Candidates: 14 crystals of space group C222. Wanted: a density of 4.77 g/cm³, tolerance 0.20 g/cm³. The density is computed candidate by candidate with PBEsol in Quantum ESPRESSO.

The table lists the mean atomic mass of all candidates, known beforehand.

```
candidate  mean atomic mass (u)
HfSi3O8                   32.56
Y2Sc5AlN8                 33.85
Zr3HfO8                   48.35
Cd3HgAs8                  94.77
La4Te2S3O                 92.30
W2MoSi6                   70.24
Ge2CO6                    28.14
Mg3Cu3Ag2                 59.91
Sc2TaNbO8                 40.98
TiMo2Si6                  45.36
HfTa2Si6                  78.77
TiTaSi3Ge                 64.28
Ta2MoSi6                  69.60
ZnBe2Cl6                  32.90
```

The search relies on earlier results for crystals of space group C222. In these, the density is mostly higher where the mean atomic mass is higher.

1. Ge2CO6 is calculated first. It gives 3.57 g/cm³.
2. Too low. So the next pick has a higher mean atomic mass. Sc2TaNbO8, with 40.98 u, gives 5.24 g/cm³.
3. Linear estimate from the last two results: mean atomic mass of about 37.37 u. Nearest remaining candidate: Y2Sc5AlN8, 33.85 u. Result: 4.80 g/cm³.

This crystal fits. The search is complete after three runs.